This search asks which biaxial strain in the (010) plane gives Li3PO4 (Pnma) a band gap of 6.502 eV, with a tolerance of 0.010 eV. The answer comes from a series of calculations with r2SCAN in the unnamed code. Only 0, +1, +2 and +3 % are available as settings for the runs, and any answer must be chosen from among them.

At 0 %, the starting point of the search, the result is 6.697 eV. Since the first run sat at the edge of the available settings and its value was too high, all remaining candidates lie on one side. Of these, +2 % comes next, and it gives 6.507 eV. This is close enough to 6.502 eV to count as a match, so no further runs are needed. In total we made two runs.